**Screening crystals of space group P6/mmm that contain platinum for a chosen Debye temperature**

Calculations with PET-OMat-S in UPET, one candidate at a time, are to find which of 11 crystals of space group P6/mmm that contain platinum has a Debye temperature of 264.4 K within 1.0 K. The table below lists the mean nearest-neighbour distance of every candidate, taken from earlier calculations.

```
candidate    mean nearest-neighbour distance (Å)
LaPd3Pt2                                   2.786
YbPt5                                      2.744
GdPt5                                      2.761
CaAg3Pt2                                   2.827
ScPt5                                      2.722
ThPt5                                      2.776
Ce2Pt3Ru3B4                                2.292
LaCu3Pt2                                   2.696
Li2Pt                                      2.503
LuPt5                                      2.739
YPt4B                                      2.448
```

Earlier results for crystals of space group P6/mmm that contain platinum show that those with a larger mean nearest-neighbour distance mostly have a lower Debye temperature. The choice of candidate follows this rule. The first candidate is LaPd3Pt2, with a Debye temperature of 248.1 K. This result is too low, so a crystal with a smaller mean nearest-neighbour distance is taken next: LaCu3Pt2, with a mean nearest-neighbour distance of 2.696 Å. It gives 260.5 K. Since the result is too low, YPt4B is taken next, with its smaller mean nearest-neighbour distance of 2.448 Å. It gives 274.8 K. Since the result lies above the target, the next candidate should have a larger mean nearest-neighbour distance. The choice is Li2Pt (2.503 Å), giving 264.6 K. This crystal is therefore the one sought, found after four runs.